MgZnHgTe3 (Imm2): finding the strain along [010] under uniaxial stress that gives a chosen mean nearest-neighbour distance

The question is which strain along [010] under uniaxial stress gives MgZnHgTe3 (Imm2) a mean nearest-neighbour distance of 2.7140 Å, to within 0.0008 Å. I answered it with PBEsol calculations in VASP 6.6.1. Runs are only available at -2, -1, 0, +1 and +2 %.

First run at 0 %, result 2.7197 Å. Since stretching a crystal usually moves its atoms apart and the value so far is too high, -2 % is the next setting to try. It gives 2.7123 Å. With the target between the runs at -2 % and 0 %, the next run is at -1 %, giving 2.7162 Å. So the search ends without a match. Between neighbouring settings -2 % and -1 % the result passes 2.7140 Å, but neither is close enough. Best is -2 %, giving 2.7123 Å. Interpolating linearly, 2.7140 Å would be reached at about -1.6 %.